To identify which of 9 crystals of space group P-62m has a maximum atomic spin moment of 6.61 μB, within 0.20 μB, candidates are calculated singly with PBE+U in VASP.

Values of volume per atom for all candidates are available from previous calculations:

| candidate | volume per atom (Å³) |
|---|---|
| Gd2Zn6Ge3 | 18.6 |
| Sr2Ca2Co3F14 | 13.5 |
| Rb3Ta3Co2O12 | 15.7 |
| Ba3V3B2O12 | 12.9 |
| Rb3Nb3Co2O12 | 16.0 |
| Cs3V3B2O12 | 12.9 |
| Gd3Rh9Si2Sn3 | 17.5 |
| Ba4Ni3F14 | 15.7 |
| EuCo2NiSn2 | 18.2 |

As a guide, earlier data on crystals of space group P-62m show that the maximum atomic spin moment is mostly larger for those whose volume per atom is larger.

1. For Gd2Zn6Ge3, the first candidate, the maximum atomic spin moment comes out as 6.93 μB.
2. Too high. Moving to a smaller volume per atom, the next candidate is EuCo2NiSn2 (18.2 Å³), with a result of 6.71 μB.

The search ends here, since this crystal meets the target within the tolerance.